We are looking for a band gap of 1.091 eV, within 0.090 eV, among 10 crystals of space group Imm2. The band gap is calculated for one crystal at a time, with LDA in GPAW. The atomic positions and cell shapes were taken from a relaxation with PBEsol.

Each candidate's mean atomic mass is known in advance and listed here.

| candidate | mean atomic mass (u) |
|---|---|
| Si5Ge4C | 44.3 |
| SiGeSn2O8 | 38.8 |
| AlGa2As3 | 65.2 |
| LuScAl2O6 | 37.0 |
| Ti2MoCN2 | 38.6 |
| GaIn2Sb2P | 95.6 |
| NaNO2 | 17.2 |
| Ga5As3P2 | 63.5 |
| Al2InAsP2 | 50.9 |
| Co3Pd | 70.8 |

Among crystals of space group Imm2, a higher mean atomic mass has mostly gone with a smaller band gap in earlier results, which tells us where to look.

Our first calculation is for LuScAl2O6, and it gives a band gap of 3.738 eV. Since the result exceeds the target, the next candidate has a higher mean atomic mass. This is GaIn2Sb2P (95.6 u), which gives 0.000 eV. From the last two results, a straight line points to a mean atomic mass of about 78.5 u. Among those left, Co3Pd is closest with 70.8 u. The calculation gives 0.000 eV. Since the result is too low, Al2InAsP2 comes next. Its mean atomic mass of 50.9 u is lower. The calculation gives 1.143 eV. This crystal meets the target, and we have found it after four runs.